### Which of the films with (10-10) faces has the wanted maximum atomic spin moment

Which of 8 films with (10-10) faces reaches a maximum atomic spin moment of 2.654 μB, within 0.080 μB? r2SCAN calculations in the unnamed plane-wave code test one candidate at a time. Structures come from an earlier relaxation with PBEsol. The table lists the density of states near the Fermi level of each candidate, as known from earlier calculations.

\begin{tabular}{lrrr}
\hline
candidate & crystal structure & film & DOS within 0.2 eV of the Fermi level (states/eV per atom) \\
\hline
Mn5Ni2Pd3Ge5(10-10) & – & 10 Å, Ni at the surface & 0.4 \\
HfMnGe(10-10) & P-62m & 17.0 Å & 0.5 \\
Cr2GaC(10-10) & P6\_3/mmc & 4.9 Å & 0.7 \\
FeNi(10-10) & R-3m & 5.7 Å & 0.9 \\
Hf2Mn5Pd3Ge5(10-10) & – & 10 Å, Hf at the surface & 0.5 \\
HfFeGe(10-10) & P-62m & 11.2 Å & 0.6 \\
FeSn(10-10) & P6/mmm & 16.5 Å & 0.6 \\
NiCu(10-10) & R-3m & 5.7 Å & 0.8 \\
\hline
\end{tabular}

Earlier results for films with (10-10) faces show that a higher density of states near the Fermi level mostly goes with a smaller maximum atomic spin moment, which guides the choice.

First up is Mn5Ni2Pd3Ge5(10-10), at 3.945 μB. To come down, the next choice is HfFeGe(10-10), whose density of states near the Fermi level of 0.6 states/eV per atom is higher. It gives 2.654 μB. This crystal is the one the search was looking for.